I look for a formation energy of −0.58 eV/atom, within 0.08 eV/atom, among 11 crystals that contain bismuth. The calculations are done with PBE in the unnamed code, one crystal at a time. I start from the mean nearest-neighbour distance of the candidates, which is known from earlier calculations:

| candidate | structure | mean nearest-neighbour distance (Å) |
|---|---|---|
| ZnRuBiP | R3m | 2.53 |
| VBiO3 | R3m | 2.01 |
| HgRuBiP | R3m | 2.64 |
| RhBi | NiAs type | 2.80 |
| Tl6BiSb5 | P-4m2 | 2.95 |
| PtBi2 | P31m | 2.82 |
| LuScPt2Bi2 | R3m | 2.83 |
| AuPt3Sn2Bi2 | P3m1 | 2.79 |
| LaGa2BiO6 | P-3m1 | 2.04 |
| YAl2BiO6 | I-42m | 2.01 |
| AgBiO2 | P4mm | 2.29 |

Earlier results for crystals that contain bismuth show that those with a larger mean nearest-neighbour distance mostly have a higher formation energy. I use this to guide my choice.

For YAl2BiO6, the first candidate, I find −2.63 eV/atom. The result is too low. The next candidate should have a larger mean nearest-neighbour distance, so I take RhBi, with 2.80 Å, and obtain −0.15 eV/atom. Drawing a straight line through the two latest points, I expect the target at a mean nearest-neighbour distance of about 2.66 Å. I take HgRuBiP, at 2.64 Å, the nearest one left, and obtain 0.08 eV/atom. With HgRuBiP the value went the wrong way, contrary to the rule of thumb. Clearly the mean nearest-neighbour distance does not decide everything, and the search continues. Since the value lies above the target, I choose a crystal with a smaller mean nearest-neighbour distance. This is AgBiO2 (2.29 Å), which gives −0.55 eV/atom. That is within the tolerance, so this is the crystal I was looking for.